Runs with MACE-MPA-0 in MACE determine the share of Si replaced by Ge at which CoNi2Si6 (Immm) has a longitudinal speed of sound of 4.85 km/s, within 0.06 km/s. Only the settings 33.3, 50, 83.3 and 100 % are available for this search.

The initial setting is 33.3 %, and the result is 6.10 km/s. The first result, from a setting at the end of the range, lies above the target. The remaining settings all lie on one side, and the search picks 83.3 % from them. This run returns 5.13 km/s. A linear estimate from the last two runs puts the target near 98 %. The run at 100 %, the closest setting available, gives 4.89 km/s. This lies within the tolerance, so the search stops here.